# Finding the share of Te replaced by Se at which Te (Pm-3m) attains a chosen mean nearest-neighbour distance

I sought the share of Te replaced by Se at which the mean nearest-neighbour distance of Te (Pm-3m) reaches 2.796 Å within 0.020 Å, using PBEsol calculations in GPAW 26.7.0. Calculations can be carried out only at the following settings: 0, 37.5, 50, 75 and 100 %.

I began at 0 % and obtained 3.139 Å.

Starting from an extreme setting gave a value that was too high. With every remaining setting on one side, 37.5 % was tried next, and the result was 2.955 Å.

The last two runs, joined by a straight line, point to about 70 %. At 75 %, the closest available setting, I obtained 2.859 Å.

From a linear estimate through the last two points, the target should lie at roughly 100 %. I chose 100 % as the nearest available setting, which gave 2.783 Å.

This is close enough to 2.796 Å to fall within the tolerance, so no further runs were needed.

The complete sequence of runs described above is listed in the following table.

```
share replaced (%)  mean nearest-neighbour distance (Å)
0                                                 3.139
37.5                                              2.955
75                                                2.859
100                                               2.783
```